**Adjusting share of Si replaced by Al to obtain a given density for CoSi (P2_13)**

For CoSi (P2_13), we seek the share of Si replaced by Al that brings the density to 6.421 g/cm³, allowing a deviation of 0.030 g/cm³. The values come from unnamed-code calculations with r2SCAN. Calculations are available at 0, 37.5, 50, 75 and 100 % and at no other settings.

The search opens with a run at 0 %, which gives 6.864 g/cm³. The first run was placed at one end of the range of settings, and its result came out too high. Only settings on one side are left to try, so the search moves to 50 %, which gives 6.404 g/cm³. Since this falls within the tolerance, the search is complete.